**Finding the pressure at which MgZnO2 (P-4m2) reaches a given lattice parameter a**

For MgZnO2 (P-4m2), the lattice parameter a depends on the pressure. The aim is a lattice parameter a of 3.231 Å, within 0.003 Å. We calculate it with SevenNet-0+D3(BJ) in SevenNet 0.13.0. Runs are possible at 0, 4, 8 and 12 GPa, and at no other setting.

The search starts at 0 GPa, which gives 3.262 Å.

The current value is too high. We recall that pressure usually shortens the lattice parameters. This points to 4 GPa as the next setting, and the calculation gives 3.233 Å.

The result is close enough to 3.231 Å. The search is complete after two runs.